We search 12 crystals that contain oxygen for a minimum direct gap of 5.4 eV, within 0.2 eV, calculating one candidate at a time with HSE06@PBE in GPAW. We don't relax the structures in these runs. That step uses PBEsol, a different method, and happens first.

We start with what we have, the mean atomic mass of every candidate:

| candidate | mean atomic mass (u) |
|---|---|
| Mg4Ta2O9 (P-3) | 40 |
| LaPO4 (I4_1/amd) | 39 |
| SnO2 (P2_1) | 50 |
| ZrO2 (Pbca) | 41 |
| WPbO5 (I4mm) | 67 |
| Li2HIO (Pnma) | 32 |
| In2PbO4 (Ama2) | 72 |
| TaNO (C2/m) | 70 |
| RbLiBi2O6 (R3) | 61 |
| ZrHfO4 (P2_1/c) | 56 |
| NaTaO3 (Pnma) | 50 |
| GaPO4 (C222_1) | 27 |

For crystals that contain oxygen, earlier results tell us something useful: when the mean atomic mass is higher, the minimum direct gap is mostly smaller. So we let the mean atomic mass steer the search.

1. Our first calculation, for RbLiBi2O6, gives a minimum direct gap of 0.6 eV.
2. That lands too low. We choose GaPO4, which has a lower mean atomic mass of 27 u, and get 6.5 eV.
3. We take a linear estimate through the last two results: a mean atomic mass of about 33 u. The best match left is Li2HIO, at 32 u, which gives 5.5 eV.

This crystal meets 5.4 eV, and we need to look no further.